Value of the strain along [001] under uniaxial stress for a chosen density in TiPd3 (Cu3Au type)

Calculations with LDA in Quantum ESPRESSO are used to find the strain along [001] under uniaxial stress that brings the density of TiPd3 (Cu3Au type) to 10.798 g/cm³, within 0.005 g/cm³. Calculations are available only at the following settings: -1.6, -0.8, 0, +0.8 and +1.6 %.

The search begins at +0.8 %, with a result of 10.769 g/cm³.
It is known that stretching a crystal usually lowers its density. As the value is too low, the search moves to 0 % and obtains 10.795 g/cm³.
With this value inside the tolerance, the search is complete after two runs.